Question: at which isotropic strain does the pressure of CsSnI3 (cubic perovskite) reach −0.4 GPa, within 0.1 GPa? Calculations with LDA in the unnamed code answer it. Runs are available only at +0.6, +1.2, +1.8, +2.4 and +3 %.

The first run is at +1.8 %. It gives −1.0 GPa. The value so far is too low. Since compressing the lattice raises the pressure, the next setting is +1.2 %. It gives −0.7 GPa. The last two runs, joined by a straight line, point to about +0.60 %. The closest available setting is +0.6 %, which gives −0.4 GPa. Result: +0.6 %, with −0.4 GPa. This meets the target.